Among 9 sheets that contain selenium, we look for an electron affinity of 4.58 eV with a tolerance of 0.02 eV. The electron affinity of each candidate is calculated with SCAN in VASP 6.6.1, one at a time. The structures used here are not relaxed with the same method. They were relaxed earlier with PBE+D3(BJ).

From earlier calculations, the band gap of every candidate is already known:

| candidate | form | band gap (eV) |
|---|---|---|
| Sb2Se3 | 2 layers | 0.9 |
| As2Se3 | 3 layers | 0.8 |
| BiSbTe2Se | single layer | 0.9 |
| InSe | turned 180°, Se over a hollow | 1.3 |
| Sb4Te3Se3 | 2 layers | 0.3 |
| Bi2Te2Se | 2 layers | 0.6 |
| WTeSe | 4 layers | 0.7 |
| MoSe2 | 2 layers | 1.2 |
| BiSbTeSe2 | 3 layers | 0.5 |

Among sheets that contain selenium, a larger band gap mostly goes with a smaller electron affinity, as earlier results show. We use this to choose among the candidates.

First, Sb4Te3Se3 is calculated. The result is an electron affinity of 4.64 eV. To lower the result, we choose a larger band gap. The candidate BiSbTeSe2 (0.5 eV) gives 4.87 eV. Here the rule of thumb fails. The result for BiSbTeSe2 moved away from the target, so the band gap is not the whole story. We keep searching. To lower the result, we choose a larger band gap. The candidate WTeSe (0.7 eV) gives 3.46 eV. Linear estimate from the last two results: band gap about 0.5 eV. The nearest remaining candidate, Bi2Te2Se at 0.6 eV, gives 4.59 eV. The value is within the tolerance. This crystal is therefore the one sought, and the search ends after four runs.